# Adjusting the share of Y replaced by Al to reach a set lattice parameter b in Y3Sc4N7 (C2/m)

Using PBE in VASP 6.6.1, we determined the share of Y replaced by Al required for the lattice parameter b of Y3Sc4N7 (C2/m) to equal 3.2340 Å within 0.0100 Å. Runs are available at 0, 33.3, 66.7 and 100 % and at no other settings.

We began at 100 %, which yielded 3.0681 Å.

An extreme setting was used for the first run, and its value fell short of the target. The remaining candidates therefore all lay to one side of it. Moving to 66.7 % gave 3.1507 Å.

From a linear estimate through the last two runs, the target should be reached at roughly 33 %. At 33.3 %, the closest accessible setting, the value was 3.2391 Å.

With this value inside the tolerance, the search was concluded.